This search aims to find which of 8 crystals of space group P-6m2 that contain palladium reaches an elastic constant C11 of 214.2 GPa, to within 5.0 GPa. The calculations use SevenNet-0 in SevenNet 0.13.0, one crystal after another. The table below gathers the formation energy of each candidate, taken from earlier calculations.

```
candidate   formation energy (eV/atom)
CoPdRu2Si2                       −0.36
Co3Pd                             0.06
TiPdRu2Si2                       −0.50
Pd4SiGe                          −0.51
Fe2CoPd                          −0.01
CoNiPd2                           0.09
Ta3Pd8Si                         −0.38
CoNi2Pd                           0.07
```

Earlier results for crystals of space group P-6m2 that contain palladium offer a useful guide: among them, a higher formation energy mostly goes with a higher elastic constant C11. That pattern shapes the choice of which candidate to try. The first candidate is Ta3Pd8Si, and its elastic constant C11 comes out at 101.5 GPa. The value lies below the target. A higher formation energy is needed, and CoNiPd2, with 0.09 eV/atom, gives 213.4 GPa. This is within the tolerance of the target value, so this crystal is the answer.